Calculations with PET-OMAD-S in UPET 0.3.1, one candidate at a time, look for an elastic constant C33 of 280.1 GPa within 20.0 GPa among 10 crystals of space group P3m1.

Below are the mean nearest-neighbour distances of all candidates, as calculated earlier.

| candidate | mean nearest-neighbour distance (Å) |
|---|---|
| Ta2V3MoC6 | 2.1156 |
| SiC7 | 1.5749 |
| Ba2NiPtS6 | 2.4905 |
| GaB3Sb2N2 | 1.9220 |
| Ga3InB2Sb6 | 2.4752 |
| Al3P2N | 2.1304 |
| B2PN | 1.6842 |
| BSbN2 | 1.7416 |
| NbMoCN | 2.1795 |
| ZrHfCN | 2.2835 |

Among crystals of space group P3m1, those with a larger mean nearest-neighbour distance have mostly had a lower elastic constant C33 in earlier results, which guides the search.

Starting with NbMoCN: elastic constant C33 736.5 GPa.

Above the target, so a larger mean nearest-neighbour distance is tried next. Ba2NiPtS6, at 2.4905 Å, gives 24.6 GPa.

Linear estimate: mean nearest-neighbour distance of about 2.3789 Å. Closest remaining candidate ZrHfCN (2.2835 Å) gives 604.2 GPa.

The last two results, joined linearly, point to a mean nearest-neighbour distance of about 2.3992 Å. Of those left, Ga3InB2Sb6 is closest (2.4752 Å). Result 131.5 GPa.

Search ended without a match after four runs. The results so far and the search rule place the wanted mean nearest-neighbour distance between 2.2835 Å and 2.4752 Å, but no untried candidate falls in that range. Closest result: Ga3InB2Sb6, with 131.5 GPa.